**Screening of crystals that contain phosphorus by density**

From a set of 10 crystals that contain phosphorus, a crystal with a density of 4.3 g/cm³, allowing a deviation of 0.2 g/cm³, is to be found. Each candidate is calculated individually in the unnamed plane-wave code at the PBE+D3(BJ) level. The following table gives the known mean atomic mass of every candidate.

| candidate | mean atomic mass (u) |
|---|---|
| Ta2PtP3F3 (Cm) | 78.54 |
| AlB5P6 (P-6m2) | 22.24 |
| SiGe5AsP5 (Cm) | 51.75 |
| SiGeP2 (P3m1) | 40.67 |
| Sb2PI2Cl (Pmc2_1) | 93.96 |
| AlB5PN5 (Cm) | 15.17 |
| Al4B4As3PN4 (P-6m2) | 28.93 |
| Ta2NiP3F3 (Cm) | 63.39 |
| Ta2PdP3F3 (Cm) | 68.69 |
| ZrHf3P4I4 (P3m1) | 104.85 |

The choice of candidates is guided by earlier results for crystals that contain phosphorus, in which a higher mean atomic mass mostly goes with a higher density. The calculation of AlB5P6 is carried out first and gives 2.2 g/cm³. This result is below the target, so a crystal with a higher mean atomic mass is taken next: SiGeP2, whose mean atomic mass is 40.67 u. It gives 3.0 g/cm³. Drawing a straight line through the last two points, the target should sit near a mean atomic mass of 70.62 u. Ta2PdP3F3 is nearest among those left, with 68.69 u, and comes out at 7.1 g/cm³. From the last two results, a linear estimate points to a mean atomic mass of roughly 49.55 u. Among those left, SiGe5AsP5 is closest with 51.75 u. It returns 4.3 g/cm³. With this result inside the tolerance, the crystal is identified as the one sought, after four runs.